Goal of this workflow: among 13 crystals that contain iron, find one whose transverse speed of sound is within 0.100 km/s of 2.492 km/s. The candidates are calculated one at a time in UPET 0.3.1 at the PET-OMat-S level. Each candidate's mean atomic mass is available from the outset and is listed below.

| candidate | mean atomic mass (u) |
|---|---|
| Mn2Fe5Co (C2/m) | 56.00 |
| Fe9Pt2Ge (Cmmm) | 80.45 |
| V2FePd (P4/mmm) | 66.04 |
| Sc5FeN6 (P-3m1) | 30.39 |
| Fe5NiTe6 (P-3m1) | 91.96 |
| Fe5Ni3Pt2 (P2/m) | 84.55 |
| Fe2CoCu (I4/mmm) | 58.54 |
| FeNiPt2 (P3m1) | 126.17 |
| Mn2Fe9Co (P-6m2) | 55.95 |
| Fe2Co3NiO8 (R-3m) | 33.94 |
| HfFe2MoSb2 (R3m) | 104.94 |
| AlFeO3 (R32) | 26.16 |
| FeCo2Si6 (P-3m1) | 38.02 |

For crystals that contain iron, earlier calculations suggest that as mean atomic mass rises, transverse speed of sound tends to fall. The choice of the next candidate follows this trend.

The first candidate is Fe9Pt2Ge, and its transverse speed of sound comes out at 1.566 km/s. We need to go up, so we try Mn2Fe9Co, whose mean atomic mass of 55.95 u is lower. The calculation gives 3.752 km/s. Going by a straight line through the last two points, the target should sit at a mean atomic mass of about 70.07 u. The best match still available is V2FePd, with 66.04 u. Its result is 2.744 km/s. Summary of the search: the results so far, together with the rule that steered it, place the wanted mean atomic mass between 66.04 u and 80.45 u. None of the candidates left untried falls within those bounds, so the search ends with no match. The closest value came from V2FePd, at 2.744 km/s.